The maximum atomic spin moment is to be calculated with PBE+D2 in Quantum ESPRESSO, one crystal at a time, until one of 9 crystals that contain manganese is found with a value of 2.7 μB, within 0.1 μB. All calculations start from structures that were relaxed earlier with PBE. Earlier calculations give the density of states near the Fermi level for every candidate, as the following table shows.

| candidate | structure | DOS within 0.2 eV of the Fermi level (states/eV per atom) |
|---|---|---|
| MnSi | P2_13 | 0.621 |
| MnCoNiPd | Pmmm | 1.043 |
| MnPd2Sb | Heusler | 0.413 |
| CaMnSi | P4/nmm | 0.723 |
| MnSi | zinc blende | 0.617 |
| MnCo7 | Cmm2 | 1.106 |
| LiMnC2O6 | R32 | 0.476 |
| Ti2MnFe | P4/mmm | 0.620 |
| MnNi2Sb | Heusler | 0.583 |

For crystals that contain manganese, earlier results suggest that the density of states near the Fermi level and the maximum atomic spin moment mostly move in opposite directions. Candidates with a higher density of states near the Fermi level are therefore expected to have a smaller maximum atomic spin moment.

Starting with MnCoNiPd, the calculated maximum atomic spin moment is 3.4 μB. The result lies above the target, which points to a higher density of states near the Fermi level. The next candidate is MnCo7, with 1.106 states/eV per atom, and it gives 2.7 μB. With this the search is complete. This crystal meets the target of 2.7 μB within the tolerance.